Calculations with MACE-MPA-0+D3(BJ) in MACE 0.3.16 are used, one candidate at a time, to find which of 13 crystals of two elements reaches an elastic constant C44 of 38 GPa, allowing 2 GPa.

Earlier calculations have already provided the mean nearest-neighbour distance of every candidate, summarised in the table that follows.

```
candidate    structure  mean nearest-neighbour distance (Å)
HgI2          P4_2/nmc                                2.847
CdO        zinc blende                                2.213
CdSe       zinc blende                                2.659
ZnS           wurtzite                                2.332
CdS        zinc blende                                2.543
InN           wurtzite                                2.172
RbF          rock salt                                2.820
InS           P6_3/mmc                                2.532
SrO          rock salt                                2.577
AlSb          wurtzite                                2.657
InSe             P-6m2                                2.660
HgSe          wurtzite                                2.681
CdTe       zinc blende                                2.835
```

Earlier results for crystals of two elements show that those with a larger mean nearest-neighbour distance mostly have a lower elastic constant C44, and this guides the choice of candidates.

The search opens with HgI2, for which the result is 3 GPa. As the result is too low, the search moves to a smaller mean nearest-neighbour distance and takes ZnS (2.332 Å), which comes out at 25 GPa. That is too low, so a crystal with a smaller mean nearest-neighbour distance is chosen next: InN, whose mean nearest-neighbour distance is 2.172 Å. It gives 48 GPa. A linear estimate through the previous two points places the target at a mean nearest-neighbour distance near 2.242 Å. Of the untried candidates, CdO with 2.213 Å lies closest and comes out at 27 GPa. The search ends here without a match. Taken together, the results so far and the rule that guided the search place the mean nearest-neighbour distance of the wanted crystal between 2.172 Å and 2.213 Å, yet none of the untried candidates falls in that range. The closest value found was that of InN, at 48 GPa.